## Searching films with (001) faces for a chosen density of states near the Fermi level

Among 11 films with (001) faces, which one has a density of states near the Fermi level of 0.28 states/eV per atom (within 0.04 states/eV per atom)? We compute candidates singly with r2SCAN in GPAW 26.7.0. Earlier calculations supply the mean nearest-neighbour distance for all candidates. We list them in the table below.

| candidate | crystal structure | film | mean nearest-neighbour distance (Å) |
|---|---|---|---|
| GeC(001) | rock salt | 15.2 Å | 2.1537 |
| HfTa2Si6(001) | C222 | 6.6 Å | 2.5693 |
| Ge(001) | Pm-3m | 10.8 Å | 2.5768 |
| Mo(001) | bcc | 7.8 Å | 2.6519 |
| In(001) | I4/mmm | 11.3 Å | 3.3187 |
| Ga2Cu(001) | P4/mmm | 17.3 Å | 2.5692 |
| Cu(001) | fcc | 10.9 Å | 2.5162 |
| YC2(001) | I4/mmm | 6.1 Å | 1.6438 |
| Al(001) | fcc | 10.0 Å | 2.8243 |
| PdPtAs4(001) | P2_1/c | 9.0 Å | 2.4387 |
| Ti(001) | fcc | 12.3 Å | 2.8242 |

Earlier results on films with (001) faces guide the search. In that group, crystals whose mean nearest-neighbour distance is larger mostly have a higher density of states near the Fermi level. The first candidate is In(001), and its density of states near the Fermi level comes out as 0.48 states/eV per atom. That is too high, so we take a crystal with a smaller mean nearest-neighbour distance: Al(001), with 2.8243 Å. It gives 0.41 states/eV per atom. The value lies above the target, so the next candidate has a smaller mean nearest-neighbour distance: Mo(001) at 2.6519 Å, giving 1.32 states/eV per atom. The result for Mo(001) moves away from the target, against the rule of thumb, so the mean nearest-neighbour distance is not all that counts. The search continues. We need a smaller mean nearest-neighbour distance and take YC2(001), with 1.6438 Å. It returns 0.28 states/eV per atom. The result satisfies the target 0.28 states/eV per atom, so the search ends here. It takes four runs.